## Finding a target transverse speed of sound among crystals of space group Cm

Among 13 crystals of space group Cm, which one has a transverse speed of sound of 3.6 km/s (within 0.1 km/s)? We compute candidates singly with SevenNet-l3i5 in SevenNet.

The table below lists the known mean atomic mass of each candidate.

| candidate | mean atomic mass (u) |
|---|---|
| Cu2HgSiTeSeS2 | 78.31 |
| Al4In4Sb3AsP4 | 70.71 |
| Al6PN5 | 21.91 |
| Al3GaInAs5 | 64.01 |
| Sc2HfSiO7 | 37.13 |
| Al2In3As3P2 | 68.51 |
| Al3GaIn2As3N3 | 53.92 |
| ScAlO3 | 23.99 |
| Al2GaBAs4 | 54.27 |
| MgCd2Hg3O6 | 78.91 |
| GaNiAgPd | 85.68 |
| Ca2Ir2SO5 | 57.67 |
| Zn2CdNiO4 | 45.73 |

Earlier results on crystals of space group Cm guide the search. In that group, crystals whose mean atomic mass is higher mostly have a lower transverse speed of sound.

We start with Zn2CdNiO4, which gives 1.8 km/s.

That is too low, so we take a crystal with a lower mean atomic mass: Al6PN5, with 21.91 u. It gives 5.1 km/s.

A linear estimate from the last two results suggests a mean atomic mass of roughly 32.74 u. The closest remaining candidate is Sc2HfSiO7 (37.13 u), which yields 3.1 km/s.

Too low, so we turn to a lower mean atomic mass and pick ScAlO3 (23.99 u). The result is 4.3 km/s.

To meet the target of 3.6 km/s, the wanted crystal should have a mean atomic mass between 23.99 u and 37.13 u, as the rule and the results so far indicate. No candidate that remains untried lies there. The search ends with Sc2HfSiO7 nearest, at 3.1 km/s.